We are looking for a band gap of 5.0 eV, within 0.2 eV, among 14 crystals that contain potassium. The band gap is calculated for one crystal at a time, with HSE06 in VASP 6.6.1. The atomic positions and cell shapes were taken from a relaxation with PBE. We already know the mean atomic mass of every candidate, as listed below.

```
candidate          structure  mean atomic mass (u)
K2TiCl6                Fm-3m                  37.6
K2LiAs                  Cmcm                  40.0
K3PS4                  I-42m                  34.6
K2PdC2                 P-3m1                  41.7
KLiPbN2                P-4m2                  56.3
KNiF3                 P4/mmm                  31.0
KCaCO3F                P-6m2                  22.6
K2NaFeF6               Fm-3m                  27.1
K2LuAgCl6              Fm-3m                  57.4
K2NiF6                 Fm-3m                  27.9
K3GaTe3               P2_1/c                  81.4
KNiF3       cubic perovskite                  31.0
K3GaSe3               P2_1/c                  60.6
K2Au2I3Br3              Fmm2                 109.3
```

Among crystals that contain potassium, a higher mean atomic mass has mostly gone with a smaller band gap in earlier results, which tells us where to look.

Our first calculation is for K3GaTe3, and it gives a band gap of 2.5 eV. This is too low, so a crystal with a lower mean atomic mass is chosen next: K2PdC2, with a mean atomic mass of 41.7 u. It gives 2.2 eV. So K2PdC2 did not behave as the rule of thumb predicts. The mean atomic mass does not tell the whole story, but we continue the search. Since the result is too low, KCaCO3F comes next. Its mean atomic mass of 22.6 u is lower. The calculation gives 6.1 eV. A linear estimate from the last two results suggests a mean atomic mass of roughly 28.0 u. We take K2NiF6, whose mean atomic mass of 27.9 u is nearest, and get 4.2 eV. The last two results define a straight line that meets the target at a mean atomic mass of around 25.7 u. The nearest remaining crystal is K2NaFeF6 (27.1 u), which gives 5.1 eV. That matches the target of 5.0 eV, so the search ends with this crystal.